Runs with PET-MAD-S 1.6 in UPET are used to find the biaxial strain in the (001) plane at which ScAlN2 (P4/mmm) reaches a density of 4.30 g/cm³. A deviation of up to 0.01 g/cm³ is accepted. We can run at -2.4, -1.2, 0, +1.2 and +2.4 %. No other settings are possible.

First run: at 0 %, the value is 4.17 g/cm³.

So far the result is too low. Since stretching a crystal usually lowers its density, the next run uses −2.4 %. The result is 4.31 g/cm³.

This is close enough to the target of 4.30 g/cm³. The search is complete.